# Search for a target effective hole mass in a set of crystals that contain arsenic

Which of 12 crystals that contain arsenic has an effective hole mass of 0.11 mₑ, within 0.01 mₑ? The effective hole mass is calculated for one candidate at a time with PBE in CP2K. All calculations start from geometries previously relaxed with PBEsol.

Earlier calculations provide the band gap for every candidate, as given in the following table.

| candidate | structure | band gap (eV) |
|---|---|---|
| AlGa2AsP2 | Imm2 | 1.56 |
| Al2Ga6As7P | P3m1 | 0.67 |
| Ca4SbAsO | I4mm | 1.15 |
| GaAs | wurtzite | 0.42 |
| Ga7As3P4 | Cm | 1.18 |
| Ba4As2O | I4/mmm | 0.67 |
| Ga5As2P3 | R3m | 1.04 |
| In3AsP2 | Cc | 0.31 |
| Al4InAs3P2 | R3m | 0.84 |
| Al4SbAs3 | Cm | 0.91 |
| Ga5As4P | R3m | 0.63 |
| GaIn4AsP4 | Cm | 0.45 |

The selection is guided by a trend seen in earlier results for crystals that contain arsenic: those with a larger band gap tend to have a larger effective hole mass.

Calculation begins with Ga5As2P3, which gives 0.17 mₑ. The value lies above the target. Moving to a smaller band gap, the next choice is Al4InAs3P2 (band gap: 0.84 eV), with the result 0.28 mₑ. The result for Al4InAs3P2 moved away from the target, contrary to the rule of thumb, so band gap is not all that matters. The search continues. Since the value exceeds the target, the next candidate has a smaller band gap. This is In3AsP2 (0.31 eV), which yields 0.07 mₑ. Drawing a straight line through the last two points gives a band gap of approximately 0.41 eV. Among the candidates not yet calculated, GaAs (0.42 eV) is nearest, and it gives 0.08 mₑ. The last value being too low, Ga5As4P follows, with a larger band gap of 0.63 eV. It returns 0.10 mₑ. Since the value is sufficiently close to the target of 0.11 mₑ, this is the crystal that was being looked for. The search required five runs.